The question is which isotropic strain brings the band gap of NaCl (rock salt) to 5.08 eV, within 0.02 eV. Calculations with PBEsol in the unnamed plane-wave code answer it. The set of possible settings is limited to -3, -2.5, -2, -1.5, -1, -0.5, 0, +0.5, +1, +1.5, +2 and +2.5 %.

At 0 %, the first result is 5.01 eV. The value falls short of the target. One run cannot show which way to go. A second run at +0.5 % gives 4.96 eV. A straight line through the last two runs reaches the target near −0.70 %. The nearest available setting is −0.5 %. It gives 5.07 eV. This is within the tolerance. The search ends.